### Tuning the band gap of LaY2ScO6 (R3) by strain along [11-20] under uniaxial stress

At which strain along [11-20] under uniaxial stress does the band gap of LaY2ScO6 (R3) equal 4.249 eV, within 0.006 eV? AM05 calculations in VASP are used to answer this. All structures used here had previously been relaxed with PBE. Runs are available at -2, -1, 0, +1 and +2 % and at no intermediate or further settings.

Starting at -1 %, the calculated value is 4.317 eV. The first value exceeds the target. To find which way to go, 0 % is tried next, which gives 4.292 eV. Drawing a straight line through the last two points puts the target near +1.7 %. The run at +2 %, the nearest available setting, gives 4.208 eV. The straight line through the two most recent results crosses the target at about +1.0 %. At +1 %, the nearest setting available, the result is 4.251 eV. This meets the target within the tolerance. The search stops here, with four runs made in total.